**Strain along a shortest lattice vector under uniaxial stress as a means of setting the band gap of HfSnS4 (single layer)**

At which strain along a shortest lattice vector under uniaxial stress does the band gap of HfSnS4 (single layer) reach 0.373 eV, within 0.001 eV? Calculations with PBEsol in FLEUR MaX-R8.1 are used to answer this. Calculations are available at 0, +1.5, +3 and +4.5 % and at no other settings.

We begin at 0 %, where the calculation yields 0.250 eV. Too low a value from the first run, made at the end of the available range, leaves only one direction open. The next run therefore uses +3 % and gives 0.370 eV. The last step went in the right direction but not far enough, so the next run goes further, to +4.5 %. It gives 0.373 eV. This lies within the tolerance of the target, and the search ends after three runs.

Gathered here, in the order of their execution, are all the runs described in this section.

```
strain (%),band gap (eV)
0,0.250
3,0.370
4.5,0.373
```